Which pressure brings the lattice parameter a of Si5Sn (Imm2) to 3.939 Å within 0.001 Å? Runs with PBEsol in VASP 6.6.1 answer this. The available settings are 0, 0.5, 1 and 1.5 GPa. No other settings can be run.

First run: 0 GPa, giving 3.963 Å. The current value is too high, and pressure usually shortens the lattice parameters. We therefore try 0.5 GPa and get 3.955 Å.

A straight line through the last two runs reaches the target near 1.50 GPa. The closest available setting is 1.5 GPa, which gives 3.939 Å. That matches 3.939 Å within the tolerance, and the search is done.

The table below lists all runs in the order they were made.

| pressure (GPa) | a (Å) |
|---|---|
| 0 | 3.963 |
| 0.5 | 3.955 |
| 1.5 | 3.939 |